For ZnBeS2 (P3m1), the biaxial strain in the (0001) plane was sought at which the mean nearest-neighbour distance equalled 2.131 Å to within 0.002 Å. The runs used PBEsol in Quantum ESPRESSO. The workflow allowed runs at -3, -1.5, 0, +1.5 and +3 % and at no other settings.

The search began at 0 %, which gave 2.155 Å.

The current value was too high, and stretching a crystal usually moves its atoms apart. Accordingly, −1.5 % was chosen as the next setting. Its run gave 2.144 Å.

A straight line through the last two runs reached the target at about −3.3 %. The nearest setting available was −3 %, which gave 2.132 Å.

The tolerance was met at this point, and the search ended.